Calculations with PET-OMat-S+D3(BJ) in UPET are used to find the strain along [1-100] under uniaxial stress at which WMoSe2S2 (P-6m2) attains a density of 7.404 g/cm³, to within 0.009 g/cm³. Runs can be carried out at -2, -1, 0, +1 and +2 %, and at no other setting.

At 0 %, the initial run gives 7.445 g/cm³. Physical reasoning fixes the next step. The present value is too high, and stretching a crystal usually lowers its density, so the search continues with +2 %, giving 7.356 g/cm³. Following a straight line through the two latest results leads to about +0.9 %. The nearest setting, +1 %, produces 7.400 g/cm³. This satisfies the tolerance, which concludes the search.